# Target lattice parameter c for AlAgSe2 (I-42d): search over share of Se replaced by S

At which share of Se replaced by S does the lattice parameter c of AlAgSe2 (I-42d) reach 10.6382 Å, within 0.0300 Å? Calculations with MS2 in VASP answer this. Only the settings 0, 50, 75 and 100 % are available for runs.

Run 1 at 100 %: 10.3462 Å. Result of the first run, at the edge of the range: too low. The search therefore moves to the only side left and runs 50 %, obtaining 10.6357 Å. This meets the target 10.6382 Å within the tolerance. The search ends here, after two runs.